For SiGeN2O (P2_1), which strain along [010] under uniaxial stress brings the band gap to 3.83 eV, within 0.01 eV? Each trial is a revTPSS calculation in VASP. Before these calculations, the structures had been relaxed with PBEsol. The available settings are -2, -1, 0, +1 and +2 %. There are no runs at any other setting.

The first run is at +2 % and gives 3.78 eV. We started at one end of the settings and landed too low. So the search continues on the only side left, with 0 %, giving 3.86 eV. A straight line through the last two runs reaches the target at about +0.7 %. The nearest available setting is +1 %, which gives 3.83 eV. That meets the target of 3.83 eV within the tolerance, which ends the search.